## Finding the uniaxial strain along x at which SnO (P4/nmm) reaches a given pressure

In this exercise we look for the uniaxial strain along x at which SnO (P4/nmm) has a pressure of −1.4 GPa, within 0.1 GPa. The calculations are done with PBE+D3(BJ) in the unnamed code. In this exercise the calculations can be carried out only at the settings +0.6, +1.2, +1.8, +2.4 and +3 %, so the answer must be chosen from among these values.

The first run, at +1.8 %, gives −1.1 GPa. So far the value is too high. Since stretching a crystal lowers the pressure in it, the next setting should lie on the side that corrects this, and we therefore try +3 %, which gives −1.8 GPa. If the last two results are joined by a straight line, the target falls at about +2.31 %. We calculate at +2.4 %, the available setting nearest to it, and get −1.4 GPa. The result is within the tolerance of the target, so we stop here, having made three runs.

All of the runs described above appear in the following table, kept in their original order.

\begin{tabular}{lr}
\hline
strain (\%) & pressure (GPa) \\
\hline
1.8 & -1.1 \\
3 & -1.8 \\
2.4 & -1.4 \\
\hline
\end{tabular}